## Which of the films with (11-20) faces has the wanted electron affinity

Which of 15 films with (11-20) faces has an electron affinity of 4.3 eV, within 0.1 eV? We calculate the electron affinity for one candidate at a time with PBE in GPAW 26.7.0.

Earlier calculations give the band gap for every candidate. These values are collected in the following table.

| candidate | crystal structure | film | band gap (eV) |
|---|---|---|---|
| GaAlAs2(11-20) | R3m | 6.1 Å | 0.36 |
| SiGe5(11-20) | P3m1 | 6.1 Å, H-capped | 1.27 |
| AlIn2As3(11-20) | P3m1 | 6.4 Å | 0.53 |
| In2SbP(11-20) | P3m1 | 6.7 Å | 0.74 |
| SiC(11-20) | P-6m2 | 9.3 Å | 0.72 |
| MgZnO2(11-20) | P3m1 | 9.9 Å | 2.06 |
| Cs2PdC2(11-20) | P-3m1 | 11.5 Å | 1.02 |
| AlCuTe2(11-20) | R-3m | 4.0 Å | 1.95 |
| MgZnCdO3(11-20) | P3m1 | 5.0 Å | 1.36 |
| AlGa3SbAs3(11-20) | P3m1 | 10.3 Å | 0.96 |
| Li2Zn2AsP(11-20) | R3m | 8.3 Å | 1.15 |
| Al8BiSbAs4P2(11-20) | – | 8 Å, Bi at the surface | 0.92 |
| Zn2SeS(11-20) | R3m | 5.9 Å | 2.14 |
| LiAlS2(11-20) | R3m | 3.8 Å | 3.53 |
| SiGe3(11-20) | R3m | 4.0 Å, H-capped | 1.98 |

Earlier results for films with (11-20) faces show that those with a larger band gap mostly have a smaller electron affinity. This guides the choice of the next candidate.

1. First we calculate AlCuTe2(11-20): the electron affinity is 3.3 eV.
2. The value is too low. Cs2PdC2(11-20), with a smaller band gap of 1.02 eV, comes next and gives 1.2 eV.
3. With Cs2PdC2(11-20) the result got worse, contrary to the rule of thumb. This shows that the band gap is only a rough guide. We continue. We need a higher value and therefore a smaller band gap. The next candidate, GaAlAs2(11-20) (0.36 eV), yields 4.8 eV.
4. A straight line through the last two results puts the target at a band gap of about 0.45 eV. Of those left, AlIn2As3(11-20) comes nearest (0.53 eV), and it gives 4.6 eV.
5. This is too high, so the next candidate has a larger band gap: In2SbP(11-20), with 0.74 eV. It gives 4.3 eV.

The result matches the target of 4.3 eV, so this is the crystal sought. The search ends after five runs.